For W3MoSe8 (Imm2), I searched for the biaxial strain in the (010) plane that brings the volume per atom to 19.031 Å³ ± 0.050 Å³. All runs used GFN1-xTB in tblite. In this setup, runs are possible only at -1.6, -0.8, 0, +0.8 and +1.6 %.

Starting point: +1.6 %, result 19.569 Å³. The value so far is too high. Since stretching a crystal usually gives it more volume, I moved to 0 %, which gave 19.040 Å³. The result lies within the tolerance of the target, so no further runs are needed.